**Finding the pressure for a target maximum zone-centre phonon frequency without LO shift in Al2Ru (I4/mmm)**

We look for the pressure at which Al2Ru (I4/mmm) has a maximum zone-centre phonon frequency without LO shift of 477.7 cm⁻¹. A deviation of up to 3.0 cm⁻¹ is accepted. The calculations use PBEsol in ABINIT. Calculations are available only at 0, 5, 10, 15 and 20 GPa.

The search starts at 5 GPa. The result is 464.0 cm⁻¹. This is too low. With one run, the right direction is unknown. The second run uses 15 GPa. Its result is 492.3 cm⁻¹. A linear estimate from the last two runs puts the target near 9.8 GPa. The closest setting that can be used is 10 GPa. The run there gives 479.1 cm⁻¹. This value, 479.1 cm⁻¹ at 10 GPa, lies within the tolerance. The search ends here after three runs.

The runs described above are summarized in the next table. Their order is the order in which they were made.

| pressure (GPa) | max. phonon at Γ, no LO shift (cm⁻¹) |
|---|---|
| 5 | 464.0 |
| 15 | 492.3 |
| 10 | 479.1 |